Task: find the biaxial strain in the (001) plane at which TiMoH (Amm2) has a density of 7.176 g/cm³ ± 0.010 g/cm³, using PBEsol in CP2K 2026.2. Only -2.4, -1.6, -0.8 and 0 % are available as settings for the runs.

The run at 0 % comes first and returns 7.039 g/cm³. The value so far is too low. Since stretching a crystal usually lowers its density, the next setting is -1.6 %, which gives 7.177 g/cm³. The result is close enough to 7.176 g/cm³, and the search ends here.